The task was to find which of 11 crystals that contain oxygen had a band gap of 3.36 eV, within 0.10 eV. The band gap was calculated with optB88-vdW in SIESTA 5.4.2 for one candidate at a time.

The table below gives the mean atomic mass of every candidate, which was known before the search.

| candidate | mean atomic mass (u) |
|---|---|
| Sr2ZrTiO6 (P4/mcc) | 41.03 |
| OsTcO6 (P4/mmm) | 47.90 |
| Ca3Ti2SnO9 (P4/mmm) | 31.91 |
| SnO2 (Pbcn) | 50.24 |
| Ba2TaIrO6 (P4/mmm) | 74.38 |
| Ba2TaOsO6 (P4/mmm) | 74.18 |
| YTaO4 (Cmmm) | 55.64 |
| GeC3O8 (C2) | 19.72 |
| Mg3ZnO4 (Cmmm) | 25.29 |
| TiSnPb2O6 (Fm-3m) | 67.70 |
| TiRu3O8 (C2/m) | 39.92 |

Since earlier results for crystals that contain oxygen mostly paired a higher mean atomic mass with a smaller band gap, this was used to decide which candidate to try. I started with Ca3Ti2SnO9, which gave 1.88 eV. This was too low, so a crystal with a lower mean atomic mass was chosen next: GeC3O8, whose mean atomic mass was 19.72 u. It gave 3.57 eV. A linear estimate based on the last two results gave a mean atomic mass of about 21.23 u. The closest remaining candidate, Mg3ZnO4 at 25.29 u, gave 3.32 eV. This was the crystal that was being looked for, so the search ended.